Which of the 16 crystals of space group Cm has an estimated Vickers hardness of 3.1 GPa, give or take 0.1 GPa? I checked one candidate at a time with SevenNet-0 calculations in SevenNet.

From calculations done before, the formation energy of each candidate is as follows:

```json
[
  {"candidate": "Ga6SbAsP4", "formation energy (eV/atom)": -0.3424},
  {"candidate": "Al12Sb2AsP9", "formation energy (eV/atom)": -0.5271},
  {"candidate": "Si4Ge5Sn", "formation energy (eV/atom)": 0.0127},
  {"candidate": "Si5Ge3Sn2", "formation energy (eV/atom)": 0.0462},
  {"candidate": "Al3In3SbAs4P", "formation energy (eV/atom)": -0.3321},
  {"candidate": "AlGaInP3", "formation energy (eV/atom)": -0.4281},
  {"candidate": "Si3GeSn6", "formation energy (eV/atom)": 0.1140},
  {"candidate": "In3SbAsP", "formation energy (eV/atom)": -0.1683},
  {"candidate": "Al3SbAs2", "formation energy (eV/atom)": -0.3828},
  {"candidate": "Al4BP5", "formation energy (eV/atom)": -0.4819},
  {"candidate": "Al4GaB3Sb8", "formation energy (eV/atom)": 0.1744},
  {"candidate": "Al5InSbAs4P", "formation energy (eV/atom)": -0.4098},
  {"candidate": "Al2Ga4As3P3", "formation energy (eV/atom)": -0.4519},
  {"candidate": "Si7Ge4Sn", "formation energy (eV/atom)": 0.0301},
  {"candidate": "In6SbAs4P", "formation energy (eV/atom)": -0.1991},
  {"candidate": "Al2In2BP5", "formation energy (eV/atom)": -0.2834}
]
```

Earlier results for crystals of space group Cm show that those with a higher formation energy mostly have a lower estimated Vickers hardness, so I used that to guide the choice.

1. The first candidate was Si4Ge5Sn, and its estimated Vickers hardness came out as 3.6 GPa.
2. That is too high, so the next candidate needed a higher formation energy: Si3GeSn6, with 0.1140 eV/atom. It gave 2.3 GPa.
3. Drawing a straight line through the last two points suggests a formation energy of roughly 0.0517 eV/atom. The closest remaining candidate is Si5Ge3Sn2, at 0.0462 eV/atom, which gave 3.2 GPa.

Since this is within the tolerance, this crystal is the answer, found after three runs.